The target is a mean nearest-neighbour distance of 2.747 Å for GaAgHg2Te4 (I-42m), within 0.001 Å. The setting to vary is the biaxial strain in the (001) plane. Each run uses PET-OMat-S in UPET 0.3.1. The available settings are -2.25, -1.5, -0.75 and 0 %. No others can be used.

At 0 %, the first run yields 2.751 Å. The value so far is too high. We know that stretching a crystal usually moves its atoms apart. The next setting is therefore −0.75 %. It gives 2.747 Å. This is close enough. The search is complete after two runs.